# Finding the pressure for a target mean nearest-neighbour distance in ReWS4 (P-6m2)

We look for the pressure at which ReWS4 (P-6m2) has a mean nearest-neighbour distance of 2.4064 Å. A deviation of up to 0.0006 Å is accepted. The calculations use rev-vdW-DF2 in VASP 6.6.1. Calculations are available only at 0, 2, 4 and 6 GPa.

The first setting tried is 0 GPa. The calculation gives 2.4109 Å. The last value was too high. It is known that pressure usually brings the atoms closer together. We therefore try 4 GPa. With this setting the result is 2.4024 Å. A straight line through the two latest runs suggests about 2.1 GPa. The run is made at 2 GPa, the closest available setting. It gives 2.4068 Å. The result lies within the tolerance. The search took three runs in total.

The table below lists all runs described above, in the order in which they were made.

| pressure (GPa) | mean nearest-neighbour distance (Å) |
|---|---|
| 0 | 2.4109 |
| 4 | 2.4024 |
| 2 | 2.4068 |